Take 14 crystals that contain oxygen. We look for a band gap of 10.3 eV, with a tolerance of 0.3 eV. We calculate one crystal after another with DD-PBE0 in VASP 6.6.1. Before these calculations, the crystal structures had been relaxed. The method for that was PBEsol.

For each candidate, the mean atomic mass is already known. Here it is:

```
candidate  structure  mean atomic mass (u)
Si3SnO8         Cmmm                 27.58
Ba2BiAsO6      Fm-3m                 65.46
Ca2NiPtO6      P-3m1                 42.99
Ba2TiPbO6      Fm-3m                 62.57
LiNbO3           R3c                 29.57
ZnSiO3           R-3                 28.29
ZrSi3O8         Cmmm                 25.29
VZnO3           Cmcm                 32.86
MgVO3           Cmcm                 24.65
Ba2ZrTiO6      Fm-3m                 50.97
SiO2           I-42d                 20.03
SiO2        P4_12_12                 20.03
Sr2NiPtO6      P-3m1                 52.50
ZnGeO3           R-3                 37.20
```

Earlier results give us a hint for crystals that contain oxygen. Those with a higher mean atomic mass mostly have a smaller band gap. We let this guide the choice.

Take Ba2TiPbO6 first. It gives 3.0 eV. Below target. We go to SiO2 (I-42d), with its lower mean atomic mass of 20.03 u, and get 10.4 eV. That result falls inside the tolerance. The search ends here with this crystal, after two runs.